## Target lattice parameter a for YSe (rock salt), varying the pressure

Target: a lattice parameter a of 5.7194 Å for YSe (rock salt), within 0.0050 Å, to be reached by adjusting the pressure. Runs use SevenNet-0 in SevenNet. Calculations are available at 0, 1.5, 3 and 4.5 GPa and at no other settings.

The first run, at 0 GPa, gives 5.7807 Å. Next run: 1.5 GPa, chosen because the value is too high and pressure usually shortens the lattice parameters. It gives 5.7484 Å. The last two runs give a linear estimate of about 2.8 GPa. Nearest available: 3 GPa, with 5.7177 Å. This is within the tolerance, so the search ends.